Searching crystals that contain osmium for a wanted formation energy

Question: which of these 11 crystals that contain osmium reaches a formation energy of -0.29 eV/atom, within 0.07 eV/atom? We answer it with PBE+U in VASP, one candidate per run.

Each candidate has a known mean atomic mass. You find it in the following table.

```
candidate             mean atomic mass (u)
Eu2Os12As7 (P-6)                       148
GdOs4Sn6 (I-42m)                       148
Eu2GaOs5Si8 (I4/mmm)                    97
EuFe10Os2 (Immm)                        84
Gd3Os2Ge3 (Cmcm)                       134
Li3Gd2Os (P6_3/mmc)                     88
LiCoOsO4 (P4_122)                       46
MnOs2As4O14 (P-1)                       46
NiOs2O6 (R-3m)                          59
GdHo2NiOs (C2/m)                       147
FeOsO4 (C2/m)                           52
```

Among crystals that contain osmium, the formation energy is mostly higher where the mean atomic mass is higher. This is known from earlier results. We choose candidates with it in mind.

We start with GdOs4Sn6. Its formation energy comes out as -0.06 eV/atom.

The result is too high. Next comes a crystal with a lower mean atomic mass. We take Gd3Os2Ge3 (134 u) and get -0.58 eV/atom.

The linear estimate for the mean atomic mass is about 142 u. No crystal left matches it exactly. GdHo2NiOs comes closest with 147 u and gives -0.26 eV/atom.

This value is close enough to -0.29 eV/atom. We have found our crystal.